## Determination of the biaxial strain in the (100) plane yielding a specified mean nearest-neighbour distance for Si3Ge3N8 (C2)

For Si3Ge3N8 (C2), the biaxial strain in the (100) plane that brings the mean nearest-neighbour distance to 1.758 Å within 0.001 Å was sought through calculations with PBEsol in VASP. Only the values -3, -2, -1 and 0 % can be sampled in the calculations.

A first run was made at 0 % and gave 1.763 Å. Because stretching a crystal usually moves its atoms apart, a value that is too high indicates on which side the next setting should lie. Accordingly, -1 % was tried, with a result of 1.758 Å. With this, the target was reached to within the tolerance after two runs in total.